This section describes a search for the biaxial strain in the (111) plane that brings the density of FeNi3 (Cu3Au type) to 9.07 g/cm³, with a tolerance of 0.03 g/cm³. All runs use EAM in LAMMPS 22 Jul 2025. Runs are possible at the following settings only: 0, +1.5, +3 and +4.5 %.

A first calculation at 0 % yields 9.29 g/cm³. Because stretching a crystal usually lowers its density and the current value is too high, +1.5 % is chosen for the next run. It yields 9.08 g/cm³. This is within the tolerance around the target of 9.07 g/cm³, and the search is ended after two runs.